# Selecting from crystals that contain tellurium by band gap

Which of the 12 crystals that contain tellurium reaches a band gap of 0.32 eV, within 0.08 eV, follows from calculations with r2SCAN in the unnamed plane-wave code, run for one candidate at a time.

The following table lists the mean atomic mass of each candidate, which is already known.

```
candidate           mean atomic mass (u)
AlCd2AgTe4 (Pmm2)                    109
Mg2TeSe (I-42d)                       64
FeTeS (Pmn2_1)                        72
ScGeBiTe4 (I-4m2)                    120
MnTe (zinc blende)                    91
Ca2Zn3Te3Se2 (R3m)                    82
Zn2Cd4Te3S3 (C2)                      88
Ga2TeSe2 (I4_1md)                     85
MgZn3Te2Se2 (C2)                      79
Cd3TeSeS (P3m1)                       96
Pb2TeSe (Pmmm)                       155
CdHg2Te3 (P3m1)                      149
```

In earlier results for crystals that contain tellurium, the band gap is mostly smaller when the mean atomic mass is higher. The candidates are chosen with this in mind.

The search starts with FeTeS, whose band gap comes out at 0.74 eV. The result exceeds the target. The search moves to a higher mean atomic mass and takes Ga2TeSe2 (85 u), which gives 2.12 eV. Against the rule of thumb, Ga2TeSe2 lands further from the target. The mean atomic mass is not all that counts. Since the value lies above the target, the search picks CdHg2Te3, whose mean atomic mass of 149 u is higher. It gives 0.00 eV. The result falls short of the target. The search moves to a lower mean atomic mass and takes AlCd2AgTe4 (109 u), which gives 0.33 eV. The search ends here, after four runs, with this crystal as the answer.